To find a crystal among 13 crystals that contain phosphorus with a band gap of 1.215 eV (within 0.080 eV), candidates were calculated one after another at the PW91 level using FLEUR. The crystal structures used in these calculations had previously been relaxed at the PBE level.

The previously known mean atomic masses of the candidates are collected in the following table.

| candidate | structure | mean atomic mass (u) |
|---|---|---|
| WP | wurtzite | 107.41 |
| Al2InP2N | I-4m2 | 40.79 |
| Al3GaAs2P2 | Pmm2 | 45.31 |
| B2PN | R3m | 16.65 |
| Al2In2SbAs2P | Pm | 73.27 |
| Cr2BiP | P-6m2 | 85.99 |
| Al2AsP | P-4m2 | 39.96 |
| Mg4PCl5 | P-62m | 30.54 |
| AlP | wurtzite | 28.98 |
| GaBP2 | P-4m2 | 35.62 |
| Li4PH | I4_1/a | 9.96 |
| InBP2 | R3m | 46.89 |
| Ta5P6 | P6_3/mcm | 99.14 |

For crystals that contain phosphorus, earlier results indicate that the band gap is mostly smaller where the mean atomic mass is higher. We use this to guide the choice.

Calculated first, B2PN has a band gap of 0.370 eV. Being too low, this led us to a candidate with a lower mean atomic mass, namely Li4PH (9.96 u), for which the calculation gives 1.216 eV. The search therefore ends with this crystal, which is the one that was sought.